The search looks among 10 crystals that contain tin for one with a Fermi velocity of 6.6 ×10⁵ m/s, within 0.2 ×10⁵ m/s. Each candidate is calculated in turn with PBE in the unnamed plane-wave code. For each candidate, the volume per atom was calculated earlier. These values appear below.

| candidate | volume per atom (Å³) |
|---|---|
| Ni2PdSn (Heusler) | 14.22 |
| GaSn (NiAs type) | 25.03 |
| CuAuSn2 (P-3m1) | 21.47 |
| GaSn (I-4m2) | 23.97 |
| MnNi2Sn (Heusler) | 13.90 |
| Ni2AuSn (Heusler) | 14.92 |
| SnGeSiC (Pmm2) | 18.74 |
| GeSnPbC (Pmm2) | 24.42 |
| Ni2AgSn (Heusler) | 14.85 |
| Ni2CuSn (Heusler) | 13.44 |

For crystals that contain tin, earlier results link a larger volume per atom with a higher Fermi velocity in most cases. The choice of the next candidate followed this rule.

The search begins with Ni2PdSn, which gives 5.6 ×10⁵ m/s. This is too low. A crystal with a larger volume per atom is next. This is Ni2AgSn, with a volume per atom of 14.85 Å³. It gives 6.1 ×10⁵ m/s. The result is too low. The next crystal, SnGeSiC, has a larger volume per atom of 18.74 Å³. It yields 7.2 ×10⁵ m/s. The result is above the target. So the next candidate has a smaller volume per atom: Ni2AuSn, at 14.92 Å³. It gives 6.5 ×10⁵ m/s. This is the crystal that was looked for. No further crystals were checked.